**Searching among crystals of four elements for a given effective electron mass**

Among 11 crystals of four elements, one with an effective electron mass of 0.15 mₑ, within 0.02 mₑ, is sought. Candidates are calculated one at a time with PBEsol in SIESTA 5.4.2. The minimum direct gap of the candidates, taken from earlier calculations, is listed below.

```
candidate,structure,minimum direct gap (eV)
Li2CdSiSe4,I-4,2.6
CsNaH2O2,Pm,2.6
ZnCdC2O6,R-3,4.2
GaInCdO4,R3m,0.6
YScGaN3,Cm,2.5
LaY2AlO6,P3m1,3.3
HfGe2SnO8,Cmm2,1.6
Lu3CuTe2S3,P-62m,1.4
ScAlGa2N4,Pm,2.8
Sr2ZrHfO6,Cm,3.8
SiGe2PbO8,P2,0.7
```

Earlier results for crystals of four elements show that those with a larger minimum direct gap mostly have a larger effective electron mass. This guides the choice.

The search starts with Li2CdSiSe4: 0.24 mₑ.

This is more than the target, which points toward a smaller minimum direct gap. YScGaN3, with 2.5 eV, gives 0.50 mₑ.

YScGaN3 does not follow the rule of thumb: its result is further from the target. Other factors besides the minimum direct gap play a part, and the search continues. A smaller minimum direct gap should lower the result, so SiGe2PbO8 (0.7 eV) is calculated next, giving 0.16 mₑ.

Being close enough to 0.15 mₑ, this crystal ends the search.